Among crystals that contain vanadium: a crystal with a specified effective hole mass

One candidate at a time, the effective hole mass of 14 crystals that contain vanadium is calculated with PBEsol in VASP until one comes to 1.061 mₑ within 0.080 mₑ. Earlier calculations give the following minimum direct gap for each candidate.

```
candidate      structure  minimum direct gap (eV)
Rb2LiVS4            Fddd                      1.5
VAg3O4              C2/c                      1.1
ScV2GaO8             P-1                      2.1
Cs2BaV4O12        P4/mmm                      2.7
TaVO5                 Cm                      1.8
Sr2VAlO6           Fm-3m                      1.3
VInSi2O8           I-4m2                      1.2
VCoSi       half-Heusler                      1.0
VGaPb2O6            Pmm2                      1.0
LiV2BiO7              C2                      2.4
VAlC2             P6_3mc                      0.8
NbVO5                 Cc                      2.1
Cs2LiVS4            Fddd                      1.6
VTl3Se4            I-43m                      1.5
```

In crystals that contain vanadium, as earlier results show, a larger effective hole mass mostly accompanies a larger minimum direct gap. The search uses this as a guide.

A first calculation, for TaVO5, gives 2.184 mₑ. Above target. Next is VCoSi, whose minimum direct gap is smaller, at 1.0 eV. It returns 0.670 mₑ. Drawing a straight line through the last two points gives a minimum direct gap of roughly 1.2 eV. Nearest among the rest is VInSi2O8 (1.2 eV), yielding 2.125 mₑ. A straight line through the last two results puts the target at a minimum direct gap of about 1.1 eV. Of those left, VAg3O4 comes nearest (1.1 eV) and gives 1.096 mₑ. This crystal is the one sought, and the search ends.